Using r2SCAN+D4 in VASP, we look for the biaxial strain in the (110) plane that gives CdTe (zinc blende) a volume per atom of 34.636 Å³, within 0.030 Å³. Only a discrete set of settings can be examined here, namely -1.5, -1, -0.5 and 0 %.

A first calculation at 0 % yields 34.808 Å³.

The value so far is too high. Since stretching a crystal usually gives it more volume, the next setting lies on the side that corrects this, and it is -0.5 %. It gives 34.627 Å³.

This lies within the tolerance of the target, so the search ends after two runs.

For completeness, interpolation between the runs gives about -0.475 % for exactly 34.636 Å³.